To establish the strain along [001] under uniaxial stress that gives KNaAl2Te4 (I422) a minimum direct gap of 1.50 eV (tolerance 0.01 eV), a series of PBEsol calculations was performed with VASP. Runs are available at -3, -1.5, 0, +1.5 and +3 % and at no other settings.

The first calculation, at −3 %, gave 1.52 eV.

An extreme setting was used for the first run, and its value exceeded the target. The remaining candidates therefore all lay to one side of it. Moving to −1.5 % gave 1.50 eV.

With this value inside the tolerance, the search was concluded.